This search looks for the pressure at which the lattice parameter c of LiGaTe2 (I-42d) comes to 11.768 Å, within 0.008 Å. Each run uses PBEsol in VASP. Only the values 0, 0.5, 1 and 2 GPa can be sampled in the calculations.

The first run, at 2 GPa, gives 11.612 Å. The value so far is too low. We know that pressure usually shortens the lattice parameters. The next run therefore used 0.5 GPa. It gave 11.723 Å. A straight line through the last two runs reaches the target at about −0.11 GPa. The nearest available setting is 0 GPa, which gives 11.763 Å. With 11.763 Å at 0 GPa, the target of 11.768 Å is met. In total, three runs were made.